To identify which of 11 crystals of space group I-42m reaches a maximum atomic spin moment of 3.81 μB within 0.20 μB, the maximum atomic spin moment is calculated candidate by candidate with PBE+U as implemented in VASP 6.6.1. The volume per atom of each candidate, known from earlier calculations, is listed in the following table.

| candidate | volume per atom (Å³) |
|---|---|
| NaMn2InSe4 | 29.11 |
| GdIn2Ru4Sn4 | 21.77 |
| LuNi2F8 | 11.71 |
| EuIn2Ir4Ge4 | 19.69 |
| Eu2Mg17Ir4 | 22.11 |
| BaMn2Ga2O6 | 17.95 |
| La5Gd2Pt16 | 20.67 |
| EuCo4Sn6 | 19.66 |
| GdRh4Ge4Sn2 | 19.19 |
| ScNi2F8 | 11.26 |
| GdIn2Ir4Si4 | 18.25 |

Earlier results for crystals of space group I-42m show that those with a larger volume per atom mostly have a larger maximum atomic spin moment. This trend was used to guide the choice of candidates.

The search is begun with GdRh4Ge4Sn2, giving 6.91 μB. The result lies above the target. Accordingly, ScNi2F8, whose volume per atom of 11.26 Å³ is smaller, is calculated next and gives 1.95 μB. To raise the result, a crystal with a larger volume per atom is selected: BaMn2Ga2O6 (17.95 Å³). Its calculation yields 4.59 μB. To lower the result, a crystal with a smaller volume per atom is selected: LuNi2F8 (11.71 Å³). Its calculation yields 1.97 μB. After four runs, the search was concluded without a match. A volume per atom between 11.71 Å³ and 17.95 Å³ is indicated for the sought crystal by the guiding rule and the data collected, but no untried candidate lies within that range. The nearest result was that of BaMn2Ga2O6, 4.59 μB.